The task is to find, among 8 crystals of space group R3m that contain carbon, a crystal with a density of 9.8 g/cm³, within 0.2 g/cm³. Each candidate is calculated in turn with LDA in SIESTA.

For every candidate, the mean atomic mass is already known and listed here.

| candidate | mean atomic mass (u) |
|---|---|
| HfTa2MoC4 | 85.5 |
| Zr2Si3Sn2C3 | 54.0 |
| VBiC2 | 71.0 |
| Ti2Si3Sn2C3 | 45.3 |
| Ge3C2 | 48.4 |
| Hf2Si3Sn2C3 | 71.5 |
| HfVCN | 63.9 |
| Ta2Si3Sn2C3 | 72.0 |

Among crystals of space group R3m that contain carbon, a higher mean atomic mass has mostly gone with a higher density in earlier results, which helps us decide what to try.

We start with Zr2Si3Sn2C3, whose density comes out as 5.6 g/cm³. Since the result is below the target, we pick a crystal with a higher mean atomic mass, namely HfTa2MoC4 (85.5 u). It gives 13.1 g/cm³. A straight line through the last two results puts the target at a mean atomic mass of about 71.6 u. Of the crystals left, Hf2Si3Sn2C3 comes nearest, at 71.5 u, and gives 7.4 g/cm³. A linear estimate from the last two results points to a mean atomic mass near 77.4 u. Among those left, Ta2Si3Sn2C3 is closest with 72.0 u, and its result is 8.1 g/cm³. This search ends without a hit. The guiding rule, together with the four runs made, suggests a mean atomic mass somewhere from 72.0 u to 85.5 u, yet every candidate left to try sits outside that range. The nearest value came from Ta2Si3Sn2C3, at 8.1 g/cm³.